Goal: a volume per atom of 22.48 Å³ for ZrSnSe2S2 (P3m1), within 0.02 Å³, by choice of strain along [1-100] under uniaxial stress. The runs are done with LDA in CP2K. Only the settings -2, -1, 0, +1 and +2 % are available for runs.

The first run, at 0 %, gives 22.72 Å³. The value so far is too high. Since stretching a crystal usually gives it more volume, the next run uses −2 %. It gives 22.49 Å³. The value is close enough to the target, so the search ends after two runs.